The goal is the pressure at which Mn3CoSi4 (R3) has a lattice parameter c of 7.73 Å, to within 0.01 Å. Each run uses CHGNet 0.3.0 in the chgnet package. The choice of setting is limited to 0, 2, 4 and 8 GPa.

We start at 8 GPa and get 7.67 Å. The value so far is too low. Since pressure usually shortens the lattice parameters, the next setting is 4 GPa. It gives 7.73 Å. Close enough to the target of 7.73 Å. The search ends after two runs.